Among 13 crystals that contain indium, one with a density of 6.3 g/cm³, within 0.2 g/cm³, is sought. The density is calculated for one candidate at a time at the LDA level with GPAW.

The following table gives the mean atomic mass of each candidate, which is known in advance.

| candidate | mean atomic mass (u) |
|---|---|
| InBP2 (P-4m2) | 46.89 |
| In2Cu (antifluorite) | 97.73 |
| In3As2P (Imm2) | 87.55 |
| AlGaIn2N4 (P-42m) | 47.80 |
| AlInCdSe4 (I-4) | 81.44 |
| InCuAu (half-Heusler) | 125.11 |
| GaInAs2 (R3m) | 83.60 |
| AlGa2InSb2As2 (Cm) | 84.33 |
| InBN2 (P-4m2) | 38.41 |
| In2PN (P-4m2) | 68.66 |
| InBSb2 (P3m1) | 92.29 |
| LuInCu2 (Heusler) | 104.22 |
| GaInBiAs (P3m1) | 117.11 |

For crystals that contain indium, it is known from earlier results that the density is mostly higher where the mean atomic mass is higher. This relation is applied when candidates are chosen.

1. For InBP2, chosen as the starting candidate, the density is found to be 4.6 g/cm³.
2. The result lies below the target, and the next candidate is therefore In2PN, whose mean atomic mass is higher at 68.66 u. A value of 5.9 g/cm³ is obtained.
3. The target is estimated at a mean atomic mass of about 75.36 u by a straight line through the last two points, and AlInCdSe4, with 81.44 u, is the closest remaining choice. It gives 5.3 g/cm³.
4. Against the rule of thumb, AlInCdSe4 gives a value further from the target. The mean atomic mass is therefore not the only relevant factor, and further candidates are examined. A higher mean atomic mass is sought next because the value is too low, and InBSb2, with a mean atomic mass of 92.29 u, gives 6.3 g/cm³.

With this value, the target of 6.3 g/cm³ is reached, and this crystal was taken as the answer after four runs.